Among 11 crystals that contain calcium, one with a band gap of 6.1 eV (tolerance 0.1 eV) is sought. Candidates are calculated one after the other with PBEsol in the unnamed code.

The table below gives the formation energy of the candidates, as obtained in earlier calculations.

| candidate | structure | formation energy (eV/atom) |
|---|---|---|
| Ba2CaPb3O9 | P-3m1 | -1.6672 |
| Ca2PtO4 | Pbam | -2.0838 |
| CaRu2O6 | P-31m | -1.5012 |
| Ca3SnO | Pm-3m | -1.7037 |
| CaCu2SnSe3S | Cm | -0.6462 |
| Ca2MgN2 | Cc | -0.7905 |
| CaB3C3 | R3m | 0.0372 |
| CaSO4 | Cmcm | -2.3095 |
| CaLa2S4 | I-42d | -2.2514 |
| CaO2 | I4/mmm | -1.9680 |
| CaMg14Ta | P-6m2 | 0.1266 |

In earlier results for crystals that contain calcium, crystals with a higher formation energy were mostly found to have a smaller band gap. This is taken into account when selecting the next candidate.

Starting with CaRu2O6, we obtain a band gap of 0.0 eV. To bring the value up, we go to a lower formation energy. The candidate CaSO4, at -2.3095 eV/atom, gives 6.1 eV. The search is complete after two runs, with this crystal as the result.